## A target minimum optical phonon frequency sought across crystals of space group R3m that contain phosphorus

Calculations with PBE+D3(BJ) in SIESTA 5.4.2 are used to find, among 10 crystals of space group R3m that contain phosphorus, one whose minimum optical phonon frequency equals 26.3 cm⁻¹ within 2.0 cm⁻¹. One candidate is calculated at a time.

The volume per atom of each candidate is known from earlier calculations and is listed below.

```
candidate	volume per atom (Å³)
Cd2PI	31.1
InBSbP	22.0
In5As4P	28.3
GaInAsP	24.7
GaInP2	23.3
InBAsP	19.6
GaIn4Sb3P2	30.2
LuTlPI	30.2
Al2AsP	21.8
Mg2PCl	25.0
```

The choice of candidate is guided by earlier results for crystals of space group R3m that contain phosphorus: where the volume per atom is larger, the minimum optical phonon frequency is mostly lower.

1. GaInAsP is taken first. Its minimum optical phonon frequency comes out as 50.0 cm⁻¹.
2. As the result exceeds the target, the next candidate should have a larger volume per atom. GaIn4Sb3P2, with 30.2 Å³, yields 24.9 cm⁻¹.

The search therefore ends with this crystal, having required two runs in total.